## Results of the formation energy search over crystals that contain vanadium

The question was which of 11 crystals that contain vanadium has a formation energy of -0.5192 eV/atom, within 0.0800 eV/atom. I calculated the formation energy one candidate at a time with PBE in VASP 6.6.1. Here are the known values of the mean atomic mass for all the candidates.

| candidate | structure | mean atomic mass (u) |
|---|---|---|
| HfVSi4 | Amm2 | 57.0 |
| V3RuO6 | R3m | 35.0 |
| VSi2C3 | P3m1 | 23.9 |
| Mg2VMnO6 | P4/mmm | 25.0 |
| TiVO4 | I-4m2 | 27.1 |
| HoV9Ge4 | I4/mcm | 65.3 |
| Ti2V6C5 | R-3m | 35.5 |
| VGaGe2 | P3m1 | 66.5 |
| TaVS5 | I4mm | 56.0 |
| V3GeS4O | P-6m2 | 41.1 |
| Nb2VSbO10 | Pm | 37.0 |

Earlier results for crystals that contain vanadium show that those with a higher mean atomic mass mostly have a higher formation energy as well, so I used that to guide the choice.

Mg2VMnO6 came first and gave -1.9794 eV/atom. With the result too low, V3GeS4O came next because of its higher mean atomic mass (41.1 u). It gave -0.5608 eV/atom. Since this is within the tolerance, this crystal is the answer, found after two runs.